Target: a maximum atomic spin moment of 2.573 μB, within 0.200 μB, among 9 crystals that contain zinc. Each candidate is calculated in turn using PBEsol in the unnamed code. The volume per atom of each candidate, from earlier calculations, is listed below.

```
candidate    structure  volume per atom (Å³)
ZnFe2Ni3        P4/mmm                  11.0
CaZn5CdFe5        P3m1                  14.8
Zn3FeNi3Ge        P4mm                  12.1
ZnCuGe2O6           R3                   9.8
Zn2CuO3           Imm2                  11.6
Pr2TiZnO6        Fm-3m                  11.6
Eu3Zn6As4P2       C2/m                  20.1
TiZnNi3SiO8        R3m                   9.8
Eu6ZnIn          P-6m2                  30.0
```

In crystals that contain zinc, as earlier results show, a larger maximum atomic spin moment mostly accompanies a larger volume per atom. The search uses this as a guide.

1. Candidate one is Eu3Zn6As4P2: 6.713 μB.
2. The last result is too high, so a crystal with a smaller volume per atom comes next: ZnCuGe2O6, at 9.8 Å³. It gives 0.632 μB.
3. A linear estimate from the last two results places the target near a volume per atom of 13.1 Å³. The closest remaining candidate is Zn3FeNi3Ge, at 12.1 Å³, which gives 2.399 μB.

That matches the target of 2.573 μB within the tolerance, so this is the crystal looked for, found after three runs.